The task is to find, among 10 crystals of space group R-3m, a crystal with a c-axis product of resistivity and mean free path of 56.774 ×10⁻¹⁶ Ω m² within 4.000 ×10⁻¹⁶ Ω m². We use PBE+D3(BJ) in VASP and treat the candidates one by one. The following table gives, for every candidate, the volume per atom known from earlier calculations.

```
candidate,volume per atom (Å³)
CaSi2,21.657
Ca2N,22.998
VSe2,19.213
ScCl,22.779
NbSe2,21.305
Ca2P,32.745
TaTe2,25.862
TaS2,18.764
ZrF,16.573
MoCl,17.013
```

The choice of the next candidate follows a trend seen in earlier results for crystals of space group R-3m: a larger volume per atom mostly comes with a smaller c-axis product of resistivity and mean free path.

We take TaS2 first and obtain a c-axis product of resistivity and mean free path of 90.435 ×10⁻¹⁶ Ω m².

Since the result exceeds the target, the next candidate has a larger volume per atom. We take CaSi2 (21.657 Å³) and find 35.400 ×10⁻¹⁶ Ω m².

A linear estimate from the last two results places the target near a volume per atom of 20.533 Å³. We take NbSe2, the closest of those left at 21.305 Å³, and obtain 37.567 ×10⁻¹⁶ Ω m².

This result is too low, so we turn to a crystal with a smaller volume per atom: VSe2, whose volume per atom is 19.213 Å³. It gives 89.762 ×10⁻¹⁶ Ω m².

This search does not reach its target of 56.774 ×10⁻¹⁶ Ω m². After four runs, the results and the guiding rule confine the volume per atom of the wanted crystal to values between 19.213 Å³ and 21.305 Å³, a range that no untried candidate occupies. The value nearest to it is 37.567 ×10⁻¹⁶ Ω m², obtained for NbSe2.